Band gap of AlN (wurtzite) as a function of share of Al replaced by Ga

The question considered here is at which share of Al replaced by Ga the band gap of AlN (wurtzite) reaches 4.4 eV, to within 0.1 eV. It is answered by calculations with HSE06 in the unnamed plane-wave code. These calculations start from structures that had been relaxed with r2SCAN. The available settings are restricted to 0, 25, 50, 87.5 and 100 %, and no intermediate values can be computed.

The first run, at 87.5 %, gives 3.5 eV. The value falls short of the target. One run alone does not indicate the direction of change, so a further run follows at 25 %, giving 4.9 eV. A linear estimate from the last two results places the target near 47 %. The run is therefore made at 50 %, the closest setting available, and yields 4.4 eV. The deviation from the target is within the tolerance, and the search ends here.